The density of Ta2O5 (C2/c) is calculated at several values of share of Ta replaced by V with BEEF-vdW in VASP 6.6.1, until it reaches 8.3 g/cm³ to within 0.2 g/cm³. Results can only be obtained for 0, 25, 50, 75 and 100 %.

The first run, at 100 %, gives 4.0 g/cm³. A value below the target from the first run, taken at an end of the range, leaves only one direction open. Next in that direction is 75 %, with a result of 5.2 g/cm³. On a linear estimate from the two latest runs, the target lies near 10 %. The nearest setting is 0 %, giving 8.4 g/cm³. This lies within the tolerance, so the search ends here.

All runs described above are listed below in the order in which they were carried out.

```
share replaced (%)	density (g/cm³)
100	4.0
75	5.2
0	8.4
```